**Setting the transverse strain of Sr4Ti3O10 (I4/mmm) by means of strain along [100] under uniaxial stress**

This section looks for the strain along [100] under uniaxial stress that gives Sr4Ti3O10 (I4/mmm) a transverse strain of 0.399 %, within 0.040 %. All runs use PBEsol in VASP 6.6.1. Calculations are available only at -1.6, -0.8, +0.8 and +1.6 %.

A first calculation at -0.8 % yields 0.185 %.

A result that is too low calls for a change of setting. The change is chosen because a crystal that is stretched in one direction usually shrinks across it. -1.6 % is taken next. It yields 0.380 %. This value is close enough to the target. The search is complete.